For MoSeS (P-6m2), the goal is a mean nearest-neighbour distance of 2.4632 Å within 0.0009 Å, and the shear strain between [11-20] and [1-100] that gives it is sought through SevenNet-0+D3(BJ) calculations in SevenNet. Only the settings 0, +2.25, +4.5 and +6.75 % were available for the runs.

A first run is made at 0 % and gives 2.4699 Å. A value above the target came from the very first run, which used an extreme setting. Only the settings on the opposite side are left, and +4.5 % is tried next, giving 2.4612 Å.

With the target bracketed by the runs at 0 % and +4.5 %, a setting in between, +2.25 %, comes next and yields 2.4655 Å. No available setting reaches the target of 2.4632 Å within the tolerance. It lies between the results for the neighbouring settings +2.25 % and +4.5 %, but neither comes close enough. The closest is +4.5 %, with 2.4612 Å, and a straight line between the two results reaches 2.4632 Å at about +3.5 %.